Screening crystals of space group P3m1 by maximum zone-centre phonon frequency without LO shift

Of 10 crystals of space group P3m1, we looked for one with a maximum zone-centre phonon frequency without LO shift of 272 cm⁻¹ to within 20 cm⁻¹, calculating the maximum zone-centre phonon frequency without LO shift with PET-OMat-S in UPET for one candidate at a time.

The mean nearest-neighbour distance of each candidate was known from earlier calculations:

| candidate | mean nearest-neighbour distance (Å) |
|---|---|
| Zn5CdSeS5 | 2.38 |
| CuAg2Br2Cl | 2.76 |
| Si2Pb3C3 | 2.15 |
| Cu5Au4Sn3 | 2.74 |
| Zn2Hg2SeS3 | 2.44 |
| In2Au2Bi | 2.87 |
| Pd3Pt2Ge2Sn3 | 2.64 |
| Zn2TeS | 2.45 |
| Y3Sc2BN6 | 2.27 |
| Co8NiRu | 2.47 |

For crystals of space group P3m1, a larger mean nearest-neighbour distance had mostly come with a lower maximum zone-centre phonon frequency without LO shift in earlier results, so the search followed that trend.

First, In2Au2Bi was calculated and gave 127 cm⁻¹.

This was too low, so the next candidate had a smaller mean nearest-neighbour distance: CuAg2Br2Cl, at 2.76 Å. It gave 169 cm⁻¹.

A straight line through the last two results put the target at a mean nearest-neighbour distance of about 2.49 Å. Of those left, Co8NiRu came nearest, at 2.47 Å, and gave 279 cm⁻¹.

This crystal was the one sought, which ended the search.